Which of 10 crystals of four elements has a minimum direct gap of 1.76 eV, within 0.05 eV? To find out, we calculate the minimum direct gap for one candidate after another with PBEsol+D3(BJ) in Quantum ESPRESSO. The crystal structures used here had been relaxed beforehand with r2SCAN.

The following table lists the mean atomic mass of all candidates, which is already available.

| candidate | structure | mean atomic mass (u) |
|---|---|---|
| MgZn2CdS4 | P3m1 | 49.5 |
| Mg2ZnCdO4 | R-3m | 36.3 |
| Zn4TeSeS2 | P3m1 | 66.5 |
| AlIn3As2P2 | Pmm2 | 72.9 |
| BaSn2PbO6 | Amm2 | 67.8 |
| Al2InSbAs2 | Imm2 | 73.4 |
| Mg2Zn2CdTe5 | I-4m2 | 93.0 |
| Mg2Zn2CdSe5 | I-4m2 | 68.7 |
| NaLaSn2O6 | Fm-3m | 49.5 |
| Al2GaInN4 | Pm | 36.8 |

Since earlier results for crystals of four elements show that those with a higher mean atomic mass mostly have a smaller minimum direct gap, we let the mean atomic mass guide which candidate comes next.

1. A first calculation for Al2InSbAs2 gives a minimum direct gap of 0.38 eV.
2. Below target. The next choice is Al2GaInN4, with a lower mean atomic mass of 36.8 u. Its result is 1.72 eV.

Since the result agrees with the target value, 1.76 eV, within the tolerance, this is the crystal we wanted.